Using SevenNet-l3i5 in SevenNet 0.13.0, the substitution energy is calculated candidate by candidate until one of the 10 gallium-doped crystals comes within 0.07 eV of 2.44 eV.

Listed below is the change in volume per atom of the candidates, as found in earlier calculations.

```
candidate	crystal structure	defect	change in volume (%)
GeTe	R3m	Ga-doped, cell of 32 atoms	-0.3
SrMg2FeH8	P-3m1	Ga-doped, cell of 36 atoms	-0.2
Zr2Au	I4/mmm	Ga-doped, cell of 27 atoms	-0.4
CdCu2SiS4	Pmn2_1	Ga-doped, cell of 32 atoms	1.3
Si2Sn	Cm	Ga-doped, cell of 36 atoms	-1.2
TaSi5C6	P3m1	Ga-doped, cell of 48 atoms	0.9
CePd2Si2	I4/mmm	Ga-doped, −1.6% biaxial strain in the (001) plane, cell of 25 atoms	0.6
Ti3Al	P6_3/mmc	Ga-doped, cell of 24 atoms	-0.4
Si3Sn3N8	P-6	Ga-doped, cell of 28 atoms	2.1
Cd2SeS	P3m1	Ga-doped, cell of 36 atoms	-1.1
```

Among gallium-doped crystals, a larger change in volume per atom has mostly gone with a higher substitution energy in earlier results, and the search uses this as a guide.

1. A first calculation for Ga-doped SrMg2FeH8 yields a substitution energy of 1.25 eV.
2. Since the value is below the target, a candidate with a larger change in volume per atom is chosen: Ga-doped CdCu2SiS4, at 1.3 %. Its result is 0.20 eV.
3. This does not fit the rule of thumb: the result for Ga-doped CdCu2SiS4 is further from the target, showing that change in volume per atom alone does not settle it. The search continues. With the result too low, Ga-doped Si3Sn3N8 follows, having a larger change in volume per atom of 2.1 %. It gives 2.39 eV.

The search ends here, since this crystal meets the target of 2.44 eV.